This search goes through 9 crystals of three elements looking for a volume per atom of 14.31 Å³ within 0.08 Å³. The volume per atom of each candidate comes from a separate EAM calculation in LAMMPS 22 Jul 2025. For every candidate the mean atomic mass is known in advance, as shown here.

| candidate | structure | mean atomic mass (u) |
|---|---|---|
| Ta2Cu3Ag | P3m1 | 110 |
| Fe5Co4Pd | P4/m | 62 |
| AlCoCu2 | R3m | 53 |
| Co3Pd3Pt2 | P4mm | 111 |
| FePd2Pt | F-43m | 116 |
| AlCu2Pt | R3m | 87 |
| ZrCu4Pd3 | Im-3m | 83 |
| AlW2Mo3 | Pm | 114 |
| Al4NiPt3 | Im-3m | 94 |

Earlier results for crystals of three elements show that those with a higher mean atomic mass mostly have a larger volume per atom. This guides which candidate to try next.

To begin, we calculate AlCoCu2 and obtain 12.79 Å³.

Since we fell short, the next choice is ZrCu4Pd3, with a higher mean atomic mass of 83 u. Its result is 14.26 Å³.

This crystal meets the target within the tolerance. The search took two runs in total.